Among 9 crystals of three elements, we look for a Fermi velocity of 4.5 ×10⁵ m/s within 0.1 ×10⁵ m/s. Candidates are run one after another, with LDA in PySCF. The structures were relaxed beforehand with PBE. For all candidates, the mean atomic mass is known in advance:

```json
[
  {"candidate": "SiSn2Pb (P3m1)", "mean atomic mass (u)": 118.2},
  {"candidate": "Eu2AlHg (Heusler)", "mean atomic mass (u)": 132.9},
  {"candidate": "GaBBi2 (P3m1)", "mean atomic mass (u)": 124.6},
  {"candidate": "GeSn2Pb (P3m1)", "mean atomic mass (u)": 129.3},
  {"candidate": "Eu2CdHg (Heusler)", "mean atomic mass (u)": 154.2},
  {"candidate": "SiSn2C (P3m1)", "mean atomic mass (u)": 69.4},
  {"candidate": "TiNbN2 (P-6m2)", "mean atomic mass (u)": 42.2},
  {"candidate": "CoAgO2 (P4/mmm)", "mean atomic mass (u)": 49.7},
  {"candidate": "AuBiO2 (P4mm)", "mean atomic mass (u)": 109.5}
]
```

Earlier results for crystals of three elements show that a higher mean atomic mass mostly goes with a higher Fermi velocity. This guides the choice.

First candidate: GeSn2Pb, with 4.1 ×10⁵ m/s. Below target. Eu2CdHg has a higher mean atomic mass, 154.2 u, and gives 4.9 ×10⁵ m/s. A straight line through the last two results puts the target at a mean atomic mass of about 141.8 u. Of the remaining crystals, Eu2AlHg comes nearest (132.9 u). It gives 4.4 ×10⁵ m/s. This crystal is the one we were looking for.